Selecting a crystal with a target minimum optical phonon frequency from crystals of space group Imm2

To identify a crystal with a minimum optical phonon frequency of 74.8 cm⁻¹ (tolerance 2.0 cm⁻¹) among 10 crystals of space group Imm2, GFN1-xTB calculations were run in tblite for one candidate at a time. Values of the volume per atom from earlier calculations are given for all candidates in the table that follows.

```
candidate  volume per atom (Å³)
Si7GeSn2                   24.0
In5AsP4                    26.9
In3AsP2                    27.0
In3As2P                    27.5
GaIn4AsP4                  25.8
In7AsP6                    26.8
Al5AsP4                    21.5
AlIn4AsP4                  25.5
AlGa2As2P                  22.7
Ga5AsP4                    22.8
```

Earlier results for crystals of space group Imm2 had shown a tendency for those with a larger volume per atom to have a lower minimum optical phonon frequency, and the search made use of this.

The first candidate was In5AsP4, for which the minimum optical phonon frequency came out as 35.7 cm⁻¹. As the last result was too low, the search moved to a smaller volume per atom and took AlGa2As2P (22.7 Å³), giving 64.0 cm⁻¹. The result was too low, so a crystal with a smaller volume per atom was chosen next: Al5AsP4, with a volume per atom of 21.5 Å³. It gave 74.9 cm⁻¹. With this result, the crystal that was looked for had been found.